## Selection of crystals that contain hydrogen by band gap

This memo describes a search among 11 crystals that contain hydrogen for one with a band gap of 4.0 eV, within 0.2 eV. Candidates are calculated one by one with PBE in SIESTA 5.4.2. The geometries were taken from an earlier relaxation with PBEsol.

The mean atomic mass of each candidate is already known and is listed below.

```
candidate  structure  mean atomic mass (u)
ZrHgH6          R-3m                 37.23
RbAlH8N4        P4/n                 12.61
La4H2N3F        P2/m                 61.87
NaAsH4O5      P2_1/m                 16.54
InHO2           Pa-3                 36.96
NaLiB2H8        Amm2                  4.97
RbScH8N4        P4/n                 13.89
Rb2MgZnH6      Fm-3m                 26.67
K2MgZnH6       Fm-3m                 17.39
AlH3            Pnnm                  7.50
ScCrH2          Pmmm                 24.74
```

Previous results for crystals that contain hydrogen suggest that a higher mean atomic mass is mostly accompanied by a smaller band gap. The next candidate is chosen on this basis.

1. Starting with InHO2, the calculation yields a band gap of 1.7 eV.
2. To raise the result, the next crystal has a lower mean atomic mass: NaAsH4O5, at 16.54 u. Its calculation gives 4.0 eV.

The crystal sought has thus been found after two runs.